### Finding the share of Te replaced by Se that gives SnSb2Te4 (C2/m) its wanted lattice parameter a

The task: find the share of Te replaced by Se that gives SnSb2Te4 (C2/m) a lattice parameter a of 7.52 Å, within 0.02 Å. We use rev-vdW-DF2 in VASP. Only the settings 0, 8.3, 41.7 and 75 % are available for a run, and the search stays within them.

We start at 75 % and obtain 7.23 Å. The search starts at the end of the available range, but the value there is too low. As a result, every remaining candidate lies on one side, and 8.3 % comes next. It yields 7.53 Å.

This lies within the tolerance, so the search stops after two runs. An interpolation between the runs places exactly 7.52 Å at about 10.52 %.